We want a crystal with a maximum zone-centre phonon frequency without LO shift of 635.20 cm⁻¹, within 20.00 cm⁻¹, from a list of 12 crystals of two elements. Method: PBE, program: SIESTA, one candidate per run. Earlier calculations give the mean nearest-neighbour distance for all candidates, collected in this table.

```
candidate    structure  mean nearest-neighbour distance (Å)
MnSe         rock salt                                2.733
NbN            WC type                                2.239
AgCl         rock salt                                2.811
Mg5Hg             P2/m                                3.004
TiC        zinc blende                                2.050
Cd7Ge           P4/mmm                                3.129
ScF3             Fm-3m                                2.318
NaAu2      cubic Laves                                2.974
RhO2            rutile                                1.966
InAg3       Cu3Au type                                3.005
TaN           wurtzite                                1.979
Li3Pb            Fm-3m                                2.911
```

The choice is guided by earlier results for crystals of two elements, where a larger mean nearest-neighbour distance mostly came with a lower maximum zone-centre phonon frequency without LO shift.

We started with AgCl. Its maximum zone-centre phonon frequency without LO shift comes out at 102.74 cm⁻¹.

Below target. Next is RhO2, with a smaller mean nearest-neighbour distance (1.966 Å). Result: 710.63 cm⁻¹.

From a straight line through the last two results, we'd want a mean nearest-neighbour distance near 2.071 Å. TiC comes nearest (2.050 Å) and gives 542.20 cm⁻¹.

The linear estimate points to a mean nearest-neighbour distance of about 2.004 Å. Closest among the rest is TaN, with 1.979 Å. Result: 644.18 cm⁻¹.

That settles it: this is the crystal we were looking for.